The task is to locate the strain along [001] under uniaxial stress at which HfO2 (P4_2/nmc) reaches a density of 10.637 g/cm³, with a tolerance of 0.020 g/cm³. Calculations were done with PBEsol in VASP. Runs are available only at -2, -1, 0, +1 and +2 %.

A first calculation at 0 % returns 10.797 g/cm³. The value so far is too high. Since stretching a crystal usually lowers its density, the next run moves to +1 %, which gives 10.714 g/cm³. From the last two points, a linear estimate places the target at about +1.9 %. The run at +2 %, the closest setting, returns 10.630 g/cm³. The result meets the target (10.637 g/cm³) within tolerance. Search complete.